Using PBE in CP2K 2026.2, we compute the Debye temperature of 10 crystals of space group P6/mmm one by one until a candidate reaches 350.02 K within 20.00 K.

We list the mean nearest-neighbour distance of all candidates, taken from earlier calculations, in the table below.

| candidate | mean nearest-neighbour distance (Å) |
|---|---|
| Li3N | 2.02 |
| HfB2 | 2.05 |
| Sc | 3.05 |
| WS3 | 2.34 |
| TaB2 | 2.00 |
| WO3 | 1.91 |
| Li2Ag | 2.67 |
| YB2 | 2.18 |
| Hf | 2.96 |
| WSe3 | 2.48 |

The choice of candidates follows a trend seen in earlier results for crystals of space group P6/mmm. In these, a larger mean nearest-neighbour distance usually comes with a lower Debye temperature.

The first candidate is WSe3, whose Debye temperature comes out at 243.38 K. The value falls short of the target. We therefore choose WS3, whose mean nearest-neighbour distance is smaller at 2.34 Å, and obtain 345.51 K. This crystal is therefore the one we look for, and the search ends.